Finding the biaxial strain in the (0001) plane that gives PtS2 (CdI2 type) a chosen minimum optical phonon frequency

The question is which biaxial strain in the (0001) plane brings the minimum optical phonon frequency of PtS2 (CdI2 type) to 285 cm⁻¹, within 1 cm⁻¹. Runs with PBE+D3(BJ) in GPAW 26.7.0 are used to find it. Each calculation must use one of the settings -1, 0, +1 and +2 %. Settings outside this list are not available.

The search begins at −1 %, which gives 296 cm⁻¹. The first run was made at an extreme setting. Its result was too high. This left only the settings on one side as candidates. The next choice was 0 %, which gave 293 cm⁻¹.

The last two runs suggest, by a linear estimate, a setting of about +2.7 %. The closest available one is +2 %. It gives 279 cm⁻¹. A straight line through the last two runs reaches the target at about +1.1 %. The nearest available setting is +1 %, which gives 285 cm⁻¹. This value is within the tolerance. The search ends after four runs.